For AlN (wurtzite), a band gap of 4.35 eV is wanted, with a tolerance of 0.04 eV. The biaxial strain in the (0001) plane is changed from run to run, and the band gap is calculated each time with r2SCAN in the unnamed code. Runs are restricted to a fixed set of settings, namely 0, +1.2, +2.4 and +3.6 %.

To begin with, a calculation is made at 0 %. It gives 4.88 eV. The first run was made at an end of the range, and the value obtained was too high. Only the settings on one side therefore remain, so +2.4 % is tried next. It gives 4.37 eV. This is within the tolerance, so the search is complete.